**Finding the pressure that gives Ru (hcp) a chosen volume per atom**

The task is to find the pressure that brings the volume per atom of Ru (hcp) to 13.2 Å³, within 0.1 Å³. Each run is a GFN1-xTB calculation in tblite. Only the settings 0, 4, 8 and 16 GPa are open to us.

The starting point is 0 GPa. There the value is 14.1 Å³. At this point the value is too high. A known fact helps here: pressure lowers the volume per atom. It points the search toward 8 GPa. The value for 8 GPa is 13.6 Å³. A straight line through the last two runs reaches the target at about 14.4 GPa. The nearest available setting is 16 GPa. It gives 13.2 Å³. This falls within the tolerance. No further runs are needed.